Search over biaxial strain in its plane for a target electron affinity in ZnCd2Cl6 (single layer)

We search for the biaxial strain in its plane at which the electron affinity of ZnCd2Cl6 (single layer) reaches 3.09 eV within 0.02 eV, using HSE06 calculations in VASP. A preceding relaxation with LDA provides the crystal structures used here. The available settings are limited to 0, +1.2, +2.4 and +3.6 %.

A first run at +3.6 % gives a value of 3.20 eV. Because the first run already sits at the end of the available range and its result is too high, the search continues on the one remaining side with +2.4 %, which yields 3.09 eV. This value is within the tolerance, which ends the search.